**Finding the biaxial strain in the (001) plane that gives TaNbO5 (P2_1/m) a target band gap**

This search looks for the biaxial strain in the (001) plane that brings the band gap of TaNbO5 (P2_1/m) to 1.638 eV, to within 0.020 eV, using PBEsol calculations in Quantum ESPRESSO. Calculations can be performed at -4.5, -3, -1.5 and 0 % only.

The initial run is made at 0 % and gives 2.105 eV.

With the first run at an end of the range and its value too high, only one direction is left to explore. The workflow continues with −3 %: 1.723 eV.

The last step went the right way but not far enough. The next run goes further, to −4.5 %, and gives 1.647 eV.

This value is close enough to the target, and the search stops here.